Which of 9 crystals that contain silver has a minimum direct gap of 0.5 eV, within 0.1 eV? The minimum direct gap is calculated with r2SCAN in VASP, one candidate at a time. These calculations use structures that had already been relaxed with PBE. We already know the mean atomic mass of each candidate. The values are these:

```
candidate          mean atomic mass (u)
Li3AgB4C4 (P2/m)                     18
CeAg2As2 (P-3m1)                    101
TaNbAg2O6 (R3)                       59
Li2Al3AgO6 (C2/m)                    25
AlAgO2 (R3m)                         42
Na3Ag2Cl5 (C2/m)                     46
NaAgN2O4 (Cm)                        28
ZnAg2SnS4 (I-42m)                    66
HfAg2WS6 (R3)                        77
```

In crystals that contain silver, as earlier results show, the minimum direct gap is mostly smaller where the mean atomic mass is higher. This points to which candidate to take. First, AlAgO2 is calculated. The result is 2.0 eV. Too high. A higher mean atomic mass should help, so the next candidate is HfAg2WS6, with a mean atomic mass of 77 u. It gives 0.7 eV. To bring the value down, we pick a crystal whose mean atomic mass is higher: CeAg2As2, at 101 u. The result is 0.5 eV. Since this result lies within the tolerance, this crystal is the one sought.